Goal: among 11 films with (100) faces, find one with an ionisation energy of 5.2 eV (tolerance 0.2 eV). Each candidate is calculated separately in VASP 6.6.1 at the SCAN level. Structures used here were first relaxed at the PBE level. The table below gives the band gap of the candidates as found in earlier calculations.

| candidate | crystal structure | film | band gap (eV) |
|---|---|---|---|
| CaMgH4(100) | P2_1/m | 17.3 Å | 2.939 |
| GaIn4As5(100) | Imm2 | 6.5 Å | 0.700 |
| CsLiBr2(100) | P4/nmm | 15.7 Å | 4.912 |
| GeO2(100) | rutile | 20.1 Å | 2.017 |
| SiO2(100) | rutile | 16.9 Å | 5.267 |
| AlGa2Sb2As(100) | Imm2 | 6.4 Å | 0.146 |
| Si5Ge2C(100) | I-4 | 5.3 Å | 0.730 |
| In2SeS(100) | Pmn2_1 | 4.1 Å | 1.325 |
| TiSnO4(100) | Cmmm | 10.0 Å | 1.335 |
| YAl3N4(100) | C2/m | 19.8 Å | 1.393 |
| Li2AgSb(100) | Cmcm | 8.1 Å | 0.566 |

Earlier results for films with (100) faces show that those with a larger band gap mostly have a higher ionisation energy. This guides the choice.

Starting with AlGa2Sb2As(100), the ionisation energy comes out at 4.9 eV.

The result lies below the target. The next candidate therefore has a larger band gap: Li2AgSb(100), at 0.566 eV, which gives 3.5 eV.

The result for Li2AgSb(100) moved away from the target, against the rule of thumb. So the band gap is not all that counts. To bring the value up, GeO2(100) is chosen (band gap 2.017 eV, larger). Result: 8.7 eV.

On a linear estimate, the required band gap is about 1.040 eV. The nearest remaining crystal, In2SeS(100) with 1.325 eV, gives 5.8 eV.

Since the value is too high, a crystal with a smaller band gap is chosen next. This is Si5Ge2C(100), with 0.730 eV, and it gives 5.1 eV.

Match found. The search ends with this crystal.